### Which share of Cl replaced by H brings NaCl (rock salt) to the target longitudinal speed of sound?

We want the share of Cl replaced by H that brings the longitudinal speed of sound of NaCl (rock salt) to 5.41 km/s, allowing 0.07 km/s either way. Calculations with PBE in Quantum ESPRESSO 7.5 settle this. The settings we can compute are limited to 0, 25, 75 and 100 %.

The starting point is 100 %, with a result of 5.90 km/s.

A first run at the outermost setting gave a value that was too high. The only way to go from there is toward the other end, so we tried 75 % next and got 5.43 km/s. That is within the tolerance, so the search stops here.